**Exercise: matching an elastic constant C33 within a set of crystals of space group I4/mmm**

The task is to find, among 12 crystals of space group I4/mmm, a crystal whose elastic constant C33 is 308 GPa within 20 GPa. Each candidate is computed in turn with SevenNet-l3i5 in SevenNet.

Here are the candidates together with their volume per atom, taken from earlier calculations.

| candidate | volume per atom (Å³) |
|---|---|
| Zr2HfN3 | 12.072 |
| K2Na2I2O | 32.391 |
| Cd4CF4 | 14.287 |
| LiZn2Tl | 18.417 |
| Y2ScBN4 | 12.531 |
| Zr5CN4 | 12.485 |
| Cd4CCl4 | 20.416 |
| FeCo2Ni | 10.627 |
| Cd4CBr4 | 22.788 |
| Sc2Pb3O5F2 | 15.599 |
| ZnGa2Ir2 | 16.457 |
| AlNi7 | 10.985 |

Among crystals of space group I4/mmm, earlier results show that the elastic constant C33 is mostly lower where the volume per atom is larger. This rule guides the search.

The first candidate is Zr2HfN3, whose elastic constant C33 comes out as 445 GPa.

Too high, then. Next is ZnGa2Ir2, whose volume per atom of 16.457 Å³ is larger, and it yields 318 GPa.

Since this crystal meets the target, the search is complete after two runs.